Band gap of GeSiC2 (P-4m2) as a function of strain along [001] under uniaxial stress

Calculations with PBEsol in VASP are used to find the strain along [001] under uniaxial stress that gives GeSiC2 (P-4m2) a band gap of 1.31 eV, with a tolerance of 0.01 eV. Runs are available at -1, -0.5, 0, +0.5 and +1 % and at no intermediate or further settings.

The first calculation is done at 0 % and gives 1.38 eV. The value is above the target, and the direction of change is not yet known, so a second run is done at −1 %, giving 1.45 eV. A linear estimate based on the last two runs gives +1.00 %. This is rounded to the nearest available setting, +1 %, which gives 1.31 eV. This meets the target within the tolerance. The search stops here, with three runs made in total.